Among 11 crystals of space group P-43m that contain selenium, we look for a band gap of 1.76 eV. Anything within 0.10 eV will do. The band gap comes from mBJ calculations in VASP 6.6.1, done for one candidate after another. All structures had already been relaxed with PBEsol. The calculations here used those structures.

The table below lists the mean atomic mass of each candidate. These values are already known.

```
candidate  mean atomic mass (u)
Mg3ZnSe4                     57
Hg4TeSe3                    146
ZnCd3Se4                     90
Hg4SeS3                     122
MgZn3Se4                     67
Mg3CdSe4                     63
Mg3HgSe4                     74
Cd4Te3Se                    114
MgCd3Se4                     85
Hg4Se3S                     134
Cd3HgSe4                    107
```

Among crystals of space group P-43m that contain selenium, a higher mean atomic mass mostly goes with a smaller band gap. This guides our choice.

Our first calculation is for Hg4TeSe3. It gives 0.00 eV. With the result below the target, the search moved to Cd4Te3Se, whose mean atomic mass is lower at 114 u, and obtained 1.71 eV. So this is the crystal that matches the target of 1.76 eV. The search ends.